**Finding the pressure at which CuRh (Cmmm) reaches a chosen density**

Using VASP 6.6.1 with PBE, several runs were made to find the pressure at which CuRh (Cmmm) has a density of 10.44 g/cm³, allowing a difference of 0.03 g/cm³. No settings other than 0, 3, 6 and 12 GPa can be used in the calculations.

At 0 GPa, the first calculation gives 10.29 g/cm³.

The current result is too low. From physics it is known that pressure raises the density. Following this, the next run used 3 GPa and gave 10.45 g/cm³.

Since this lies within the tolerance, no further runs are needed.